The strain normal to the plane of TiTa (Cmmm) as a function of biaxial strain in the (010) plane

The question is this. At which biaxial strain in the (010) plane does the strain normal to the plane of TiTa (Cmmm) reach -0.819 %, within 0.100 %? We answer it with calculations using r2SCAN in the unnamed code. Runs can only be made at -1, -0.5, +0.5 and +1 %.

The search begins at -1 %, and this run gives 1.077 %. Here the result is too high. Since a crystal that is stretched in a plane usually gets thinner across it, we can tell where to look rather than guess. The next run uses +0.5 %, and it yields -0.533 %. A linear estimate from the last two runs puts the target at about +0.77 %. The closest setting we can use is +1 %, and it gives -1.065 %. No available setting meets the target. Between the neighbours +0.5 % and +1 % the result crosses -0.819 %, but both miss it by more than the tolerance. The nearer one is +1 %, which gives -1.065 %. Drawing a straight line between them, we would expect the target at about +0.77 %.